Control of the lattice parameter a of LiMgAs (half-Heusler) through the share of As replaced by Bi

To find the share of As replaced by Bi that gives LiMgAs (half-Heusler) a lattice parameter a of 6.435 Å within 0.030 Å, I ran a series of PBEsol calculations with VASP 6.6.1. I could run the calculations only at the following settings: 0, 25, 50, 75 and 100 %.

A first run at 25 % resulted in 6.303 Å. The result lay below the target, and with only one run the direction was unclear. A run at 50 % gave 6.450 Å. This is within the tolerance, so the search ended there after two runs. An interpolation between the runs places the exact value of 6.435 Å at about 47.4 %.